**Matching a target maximum zone-centre phonon frequency without LO shift within a set of crystals of the WC type**

A search is made among 9 crystals of the WC type for a maximum zone-centre phonon frequency without LO shift of 489 cm⁻¹, within 9 cm⁻¹. One candidate at a time is calculated, with PBE in Quantum ESPRESSO 7.5.

Earlier calculations give the following values of volume per atom for the candidates.

| candidate | volume per atom (Å³) |
|---|---|
| NbN | 10.928 |
| TaN | 10.916 |
| MoN | 10.161 |
| MoP | 14.543 |
| NbP | 16.024 |
| NbC | 11.620 |
| VN | 8.595 |
| TaAs | 17.627 |
| MoC | 10.413 |

Earlier results for crystals of the WC type show that those with a larger volume per atom mostly have a lower maximum zone-centre phonon frequency without LO shift. This was used to guide the choice.

1. TaAs is calculated first. Its maximum zone-centre phonon frequency without LO shift comes out as 241 cm⁻¹.
2. The result is too low, so a crystal with a smaller volume per atom is taken next: NbN, with 10.928 Å³. It gives 520 cm⁻¹.
3. A straight line through the last two points meets the target at a volume per atom of about 11.672 Å³. NbC is taken as nearest, at 11.620 Å³, and gives 484 cm⁻¹.

The crystal sought has been found.